## A crystal with a chosen band gap among crystals of space group I-4m2

We search 11 crystals of space group I-4m2 for a band gap of 2.08 eV, within 0.08 eV, calculating one candidate at a time with PBEsol in FLEUR. The geometries come from an earlier relaxation with r2SCAN.

The mean atomic mass of each candidate is already known and listed below.

```
candidate  mean atomic mass (u)
TiSiO4                       23
ScAl2InN4                    34
Al3As2N                      41
SrCuAuGe2                    99
GaSi                         49
Zn3SeS2                      57
ScNbO4                       34
Zr4CN2                       58
SnBiO4                       65
Ga2InSb3                    103
Li2MgZrO4                    24
```

Within crystals of space group I-4m2, earlier results link a higher mean atomic mass to a smaller band gap in most cases. This points the search to the next candidate. For Li2MgZrO4, calculated first, the result is 3.10 eV. Too high. The next candidate should have a higher mean atomic mass, so we take GaSi (49 u). Its result is 0.00 eV. Since the value falls short of the target, ScNbO4 follows, with a lower mean atomic mass of 34 u. It yields 2.06 eV. That settles the search: this crystal is the one wanted.